Among 14 crystals that contain aluminium, the aim was to find one with a formation energy of -0.4946 eV/atom within 0.0500 eV/atom. The formation energy was calculated for one candidate at a time with PET-OMAD-S in UPET.

The mean nearest-neighbour distance of each candidate, known from earlier calculations, is listed below.

| candidate | mean nearest-neighbour distance (Å) |
|---|---|
| ScAl3N4 (Cc) | 1.9107 |
| ZnAl7 (P4/mmm) | 2.8225 |
| AlCu (CsCl type) | 2.5593 |
| AlGa5As6 (Cm) | 2.4506 |
| AlAgSeS (P-4) | 2.3754 |
| Al2InP2N (P3m1) | 2.1665 |
| AlPtMo6 (Pm-3) | 2.4959 |
| AlBiH6 (Fm-3m) | 1.7978 |
| Al2Ga2InSb4As (C2) | 2.6196 |
| Al2GaInTe4 (I222) | 2.8149 |
| Al2GaP3 (P3m1) | 2.3624 |
| Al5SbAs4 (Imm2) | 2.4777 |
| GaAl3N4 (P6_3mc) | 1.8990 |
| YAl4N5 (I4/m) | 1.9805 |

Among crystals that contain aluminium, earlier results showed that the formation energy was mostly higher where the mean nearest-neighbour distance was larger, and candidates were chosen accordingly.

The initial candidate, AlCu, gave a formation energy of -0.1613 eV/atom. Since the value exceeded the target, the next candidate had a smaller mean nearest-neighbour distance. This was Al2GaP3 (2.3624 Å), which gave -0.5117 eV/atom. With this result, the crystal that was looked for had been found.